Runs with r2SCAN in the unnamed code were made to find the pressure at which SiGe (zinc blende) had a density of 4.016 g/cm³, within 0.010 g/cm³. The workflow allowed runs at 0, 2, 4 and 6 GPa and at no other settings.

Starting at 4 GPa, the calculated value was 4.096 g/cm³. The current value was too high, and pressure raises the density. Accordingly, 2 GPa was chosen as the next setting. Its run gave 4.012 g/cm³. The tolerance was met at this point, and the search ended.